Target: a minimum direct gap of 1.807 eV ± 0.004 eV for WSeS (P-3m1), by adjusting the number of layers. Calculations: LDA, SIESTA. Structure relaxation was done earlier, with PBE+D3(BJ). The calculations can be run at 1, 2, 3 and 4 layers and at no other settings.

The first run, at 4 layers, gives 1.756 eV. 2 layers is tried next and gives 1.808 eV. It was the only direction left, because the first run used an extreme setting and its value was too low. The search ends at 2 layers with 1.808 eV, matching 1.807 eV, after two runs.